The maximum zone-centre phonon frequency without LO shift of KPb2PCl2 (P-6m2) is to be brought to 255.32 cm⁻¹, within 2.00 cm⁻¹, by adjusting the pressure. Each run is a PBE+D3(BJ) calculation in SIESTA. Calculations are available at the following settings only: 0, 2, 4, 6 and 8 GPa.

A first run at 0 GPa gives 238.58 cm⁻¹. The search began at the end of the range. That first value was too low. So the remaining settings all lie on one side. Next comes 4 GPa, which gives 264.59 cm⁻¹.

A linear estimate from the last two results places the target near 2.6 GPa. The closest setting that can be used is 2 GPa, which yields 255.73 cm⁻¹. That result lies within the tolerance, and the search is complete.